The search covers 10 films that contain niobium and seeks a density of states near the Fermi level of 0.20 states/eV per atom, within 0.03 states/eV per atom. The density of states near the Fermi level of each candidate is calculated separately with PBE in GPAW.

The following table reports the mean nearest-neighbour distance of each candidate from earlier calculations.

```
candidate       crystal structure                     film  mean nearest-neighbour distance (Å)
NbInC2(0001)                    –   9 Å, In at the surface                               2.1555
ZrNbC2(001)                     –   9 Å, Nb at the surface                               2.1775
NbVAsP(100)                  Imm2                    8.3 Å                               2.4390
NbGa3(100)                 I4/mmm                    5.7 Å                               2.7132
TaNb2Si6(0001)                  –  13 Å, Ta at the surface                               2.5988
TaNbAsP(010)                 Imm2                    8.5 Å                               2.5311
NbZn3(111)             Cu3Au type                    9.1 Å                               2.6245
TaNb2C3(001)               I4/mmm                   13.5 Å                               2.1795
NbWSi2Ge2(010)               Amm2                    7.0 Å                               2.5997
NbW2(001)                  I4/mmm                    4.8 Å                               2.6784
```

Within films that contain niobium, earlier results link a larger mean nearest-neighbour distance to a higher density of states near the Fermi level in most cases. The candidates are chosen accordingly. For NbWSi2Ge2(010), the first candidate, the calculation gives 0.70 states/eV per atom. Too high a value calls for a smaller mean nearest-neighbour distance, so NbVAsP(100) (2.4390 Å) follows. It gives 1.00 states/eV per atom. With NbVAsP(100), the result moved away from the target. The mean nearest-neighbour distance is therefore not all that counts, and further candidates are needed. To bring the value down, the next candidate is NbInC2(0001), with a smaller mean nearest-neighbour distance of 2.1555 Å. Its result is 0.19 states/eV per atom. The crystal therefore meets the requirement, and no further candidate is examined.